**A target minimum direct gap among crystals of space group P3m1 that contain nitrogen**

The question here is which of 10 crystals of space group P3m1 that contain nitrogen has a minimum direct gap of 1.38 eV, within 0.05 eV. The minimum direct gap is calculated for one candidate at a time with PBEsol in FLEUR. A prior relaxation with LDA provided the crystal structures on which these calculations are based. The following table lists the known mean atomic mass of each candidate.

| candidate | mean atomic mass (u) |
|---|---|
| Al3BN4 | 18 |
| InAlN2 | 42 |
| YScGaN3 | 41 |
| ScInN2 | 47 |
| YGaBiN3 | 68 |
| GaInN2 | 53 |
| YAlGaN3 | 38 |
| LuInN2 | 79 |
| LuYGaN3 | 63 |
| In3BN4 | 51 |

Since, among crystals of space group P3m1 that contain nitrogen, the minimum direct gap has mostly been smaller where the mean atomic mass is higher, the workflow takes this into account when choosing the next candidate.

1. For LuInN2, the first crystal calculated, the minimum direct gap is 1.03 eV.
2. Since the result lies below the target, a crystal with a lower mean atomic mass is taken next: YGaBiN3, at 68 u, which gives 0.43 eV.
3. Contrary to the rule of thumb, YGaBiN3 lands further from the target, so the mean atomic mass cannot be the only factor. The search goes on. With the last result too low, GaInN2 is chosen next for its lower mean atomic mass of 53 u. Its calculation gives 0.41 eV.
4. The result for GaInN2 moved away from the target, against the rule of thumb, which shows that mean atomic mass is not all that matters. The search continues. With the last result too low, YAlGaN3 is chosen next for its lower mean atomic mass of 38 u. Its calculation gives 1.38 eV.

Since the result lies within the tolerance around the target of 1.38 eV, this crystal is the one sought, and the search is complete.